Among 10 crystals that contain sulfur, we search for one whose band gap is 0.993 eV within 0.060 eV. The candidates are calculated one by one with PBEsol+D3(BJ), using GPAW 26.7.0. Structural relaxation was done beforehand with r2SCAN.

For every candidate we already know the mean atomic mass, as listed below.

```json
[
  {"candidate": "Hg6Te2Se3S", "structure": "P3m1", "mean atomic mass (u)": 144},
  {"candidate": "Cd2SeS", "structure": "I2_12_12_1", "mean atomic mass (u)": 84},
  {"candidate": "HgS", "structure": "wurtzite", "mean atomic mass (u)": 116},
  {"candidate": "ZnS", "structure": "wurtzite", "mean atomic mass (u)": 49},
  {"candidate": "ZnCdHg2Se2S2", "structure": "Pmm2", "mean atomic mass (u)": 100},
  {"candidate": "ZnPb3SeS3", "structure": "Pm", "mean atomic mass (u)": 108},
  {"candidate": "ZnCd3Se2S2", "structure": "Pmm2", "mean atomic mass (u)": 78},
  {"candidate": "Cd2Bi2S4IBr", "structure": "Cm", "mean atomic mass (u)": 98},
  {"candidate": "CdS", "structure": "wurtzite", "mean atomic mass (u)": 72},
  {"candidate": "CdSbS2Br", "structure": "C2/m", "mean atomic mass (u)": 76}
]
```

In crystals that contain sulfur, as earlier results show, the band gap mostly decreases as the mean atomic mass becomes higher. This served as our guide in the search.

First we calculate ZnCdHg2Se2S2 and obtain 0.000 eV. Too low, so we move to a lower mean atomic mass. The candidate CdS has 72 u and gives 1.032 eV. That matches the target of 0.993 eV, and the search stops after two runs.